Using G0W0@PBE in ABINIT 10.8.3, we calculate the band gap of one candidate after another from 11 crystals that contain chlorine until one comes within 0.3 eV of 8.1 eV. Before these calculations, the structures were relaxed with PBE.

The candidates, with their known mean atomic mass, are listed in the following table.

```
candidate          mean atomic mass (u)
YBe2N2Cl (P-6m2)                   28.4
RbCl (rock salt)                   60.5
LiCl (rock salt)                   21.2
GePbCl4 (R-3m)                     70.3
K2BrCl (P4/mmm)                    48.4
K2NaCl3 (P-3m1)                    34.6
CuCl (wurtzite)                    49.5
CsGeCl3 (R3m)                      62.4
LiCl (wurtzite)                    21.2
KCl (zinc blende)                  37.3
Ag2BrCl (P4/mmm)                   82.8
```

For crystals that contain chlorine, previous results indicate that the band gap is mostly smaller where the mean atomic mass is higher. The search makes use of this when choosing the next crystal.

1. The search begins with CsGeCl3, for which the calculation gives 3.8 eV.
2. That is too low, so the next candidate is a crystal with a lower mean atomic mass: K2NaCl3, whose mean atomic mass is 34.6 u. It gives 7.9 eV.

This is the crystal that was sought, so the search stops after two runs.